### Searching lead-doped crystals for a given substitution energy

The task: find, among 13 lead-doped crystals, a crystal whose substitution energy is 5.8 eV within 0.3 eV. We run PET-OMAD-S in UPET 0.3.1, one candidate at a time. Earlier calculations provide the distance to the site's neighbours for every candidate, listed in the following table.

\begin{tabular}{lrrr}
\hline
candidate & crystal structure & defect & mean distance to neighbours (Å) \\
\hline
Pt & fcc & Pb-doped, cell of 27 atoms & 2.81 \\
Al2SbAs & P-4m2 & Pb-doped, cell of 32 atoms & 2.81 \\
AlGaBiAs & R3m & Pb-doped, cell of 28 atoms & 2.87 \\
BaSnO3 & cubic perovskite & Pb-doped, cell of 35 atoms & 2.93 \\
TaNbN2 & Pmma & Pb-doped, cell of 32 atoms & 2.39 \\
AlInAs2 & R3m & Pb-doped, −1.2\% biaxial strain in the (0001) plane, cell of 28 atoms & 2.71 \\
PtBiSb & R3 & Pb-doped, cell of 24 atoms & 2.81 \\
Ga2InBi2Sb & P3m1 & Pb-doped, cell of 24 atoms & 3.00 \\
MgCu4Sn & F-43m & Pb-doped, cell of 24 atoms & 2.95 \\
InNi & P6/mmm & Pb-doped, cell of 36 atoms & 2.62 \\
Sc2AlN3 & Immm & Pb-doped, cell of 30 atoms & 2.29 \\
Mg2Cd & Cmcm & Pb-doped, cell of 36 atoms & 3.19 \\
ZrHfN2 & R-3m & Pb-doped, cell of 28 atoms & 2.46 \\
\hline
\end{tabular}

Earlier results for lead-doped crystals show that those with a larger distance to the site's neighbours mostly have a lower substitution energy. We use this to choose the next candidate.

We start with Pb-doped Al2SbAs: 1.2 eV. Too low, which points to a smaller distance to the site's neighbours. Pb-doped TaNbN2, at 2.39 Å, gives 6.0 eV. That matches the target 5.8 eV within the tolerance, so this is the crystal we wanted.